The shear modulus of crystals of space group P-42m and the selection of a candidate

Which of 9 crystals of space group P-42m has a shear modulus of 8.7 GPa, within 2.0 GPa, is settled here by calculating the candidates one after another with PET-MAD-S 1.6 in UPET 0.3.1.

For each candidate, the volume per atom is already known from earlier calculations and is given in the following table.

| candidate | volume per atom (Å³) |
|---|---|
| YGa6InN8 | 12.6 |
| TiSi2Ge4Sn | 24.2 |
| Al4Sb2AsP | 25.4 |
| Si14GeSn | 21.1 |
| Y4P2SeS2 | 30.3 |
| MgZn2CdS4 | 21.7 |
| MgZn2CdSe2S2 | 23.3 |
| Y4P2Se2S | 31.1 |
| TaNbCu6Te8 | 26.5 |

As earlier results for crystals of space group P-42m show, those with a larger volume per atom tend to have a lower shear modulus, which serves as a guide in choosing candidates.

The first candidate is MgZn2CdSe2S2, with a shear modulus of 23.9 GPa.

Next comes TaNbCu6Te8, chosen for its larger volume per atom of 26.5 Å³ because the last result was too high, and it yields 19.2 GPa.

Since the value is too high, a crystal with a larger volume per atom is chosen next. This is Y4P2SeS2, with 30.3 Å³, and it gives 9.5 GPa.

With this result inside the tolerance, the search among crystals ends after three runs.